**Selection of a crystal by density from crystals of space group Cm**

One candidate at a time, PBEsol calculations in CP2K 2026.2 give the density of 10 crystals of space group Cm, until one reaches 8.50 g/cm³ within 0.20 g/cm³.

The candidates, with their known mean atomic mass:

| candidate | mean atomic mass (u) |
|---|---|
| Al8In2As5P5 | 48.7 |
| La2ScAlO6 | 44.6 |
| GeSn6C | 99.6 |
| Cu2GeSe3 | 72.8 |
| ZrHf2TiO8 | 52.0 |
| ZrHf2Pb3O9 | 80.9 |
| TiTaNb2Al8 | 52.5 |
| Au3SiSn3 | 139.3 |
| GaInSbN | 80.1 |
| Sc3AlO6 | 25.8 |

In crystals of space group Cm, earlier results link a higher mean atomic mass mostly to a higher density. This trend guides which candidate comes next. The first candidate is Al8In2As5P5, with a density of 3.52 g/cm³. The result is too low. Next is GeSn6C, whose mean atomic mass is higher (99.6 u), giving 5.65 g/cm³. Too low, so we move to a higher mean atomic mass: Au3SiSn3, with 139.3 u, gives 10.13 g/cm³. No untried candidate has a mean atomic mass between 99.6 u and 139.3 u, the interval that the results and the search rule give for a target of 8.50 g/cm³. The search therefore stops here. The nearest value was 10.13 g/cm³, for Au3SiSn3.